The aim is a surface energy of 0.70 J/m² (within 0.09 J/m²) among 11 films with (10-10) faces. PET-OMAD-S calculations in UPET treat one candidate at a time. Earlier calculations give the mean nearest-neighbour distance of each candidate, as listed below.

```
candidate       crystal structure    film  mean nearest-neighbour distance (Å)
ScInN2(10-10)                R-3m   3.7 Å                                 2.13
ZrTe(10-10)             NiAs type  12.8 Å                                 2.83
BP(10-10)                wurtzite  13.8 Å                                 1.92
In6Sb5P(10-10)              P-3m1   3.7 Å                                 2.90
BN(10-10)                wurtzite   8.9 Å                                 1.50
Li3YBi2(10-10)              P-3m1   8.1 Å                                 2.86
Ti3CN2(10-10)               P-3m1   7.8 Å                                 1.98
LiBr(10-10)              wurtzite  14.3 Å                                 2.47
GaSb(10-10)              wurtzite  15.2 Å                                 2.62
Sc2GaN3(10-10)              P-3m1   8.1 Å                                 2.02
CuRhO2(10-10)                R-3m   4.4 Å                                 1.83
```

Within films with (10-10) faces, previous results link a larger mean nearest-neighbour distance mostly to a lower surface energy. The next candidate is chosen with this in mind.

We begin with CuRhO2(10-10), obtaining 1.10 J/m². Next is Sc2GaN3(10-10), whose mean nearest-neighbour distance of 2.02 Å is larger. Its result is 2.80 J/m². This departure for Sc2GaN3(10-10) shows that mean nearest-neighbour distance does not fully determine the outcome. We continue with the remaining candidates. Since the value is too high, In6Sb5P(10-10) is tried next, having a larger mean nearest-neighbour distance of 2.90 Å. It yields 0.44 J/m². Following a straight line through the last two results points to a mean nearest-neighbour distance of roughly 2.80 Å. The nearest candidate, ZrTe(10-10) with 2.83 Å, gives 0.75 J/m². Since this agrees with the target of 0.70 J/m², the search ends with this crystal.